Screening crystals that contain bromine by minimum direct gap

PBEsol calculations in Quantum ESPRESSO are run on 8 crystals that contain bromine, one at a time, until one shows a minimum direct gap of 3.951 eV within 0.100 eV. From earlier calculations, the candidates have the following formation energies:

```
candidate,structure,formation energy (eV/atom)
Na2YAgBr6,Fm-3m,-1.4268
Cs3LiIBrCl2,P4/mmm,-1.6863
Cs3NaIBrCl2,P4/mmm,-1.7592
LiBr,rock salt,-1.6816
Cs2Pb2Br5Cl,Fmm2,-1.4565
K5BrCl4,R-3m,-1.9755
TlBiBr4,Cmmm,-0.8657
Cs3KIBrCl2,P4/mmm,-1.8569
```

Earlier calculations on crystals that contain bromine show formation energies and minimum direct gaps mostly moving in opposite directions: a higher formation energy tends to come with a smaller minimum direct gap. The search relies on this.

For K5BrCl4, the first candidate, the calculated minimum direct gap is 4.552 eV. This is too high, so the next candidate has a higher formation energy: Cs3KIBrCl2, at −1.8569 eV/atom. It gives 4.101 eV. The last two results, joined by a straight line, point to a formation energy of roughly −1.8175 eV/atom. Among those left, Cs3NaIBrCl2 is closest at −1.7592 eV/atom, and its result is 3.587 eV. No untried candidate has a formation energy between −1.8569 eV/atom and −1.7592 eV/atom, which is where the results and the search rule place the wanted crystal. The search therefore stops here. Of all results, the one for Cs3KIBrCl2 came closest, with 4.101 eV.